### Target density for LiAlO2 (P3m1): search over share of Al replaced by Ga

The aim is to find the share of Al replaced by Ga at which the density of LiAlO2 (P3m1) reaches 3.634 g/cm³, within 0.070 g/cm³. This is determined by calculations with PBEsol in GPAW. Runs can be performed at 0, 33.3, 66.7 and 100 %, and at no other setting.

The search starts at 33.3 %, with a result of 3.162 g/cm³. This is below the target, and a single run does not show which way to go, so a second run is made at 0 %. It gives 2.680 g/cm³. Linear estimation from the last two runs places the target near 66 %. The closest available setting, 66.7 %, gives 3.609 g/cm³. This is within the tolerance, and the search was stopped after three runs.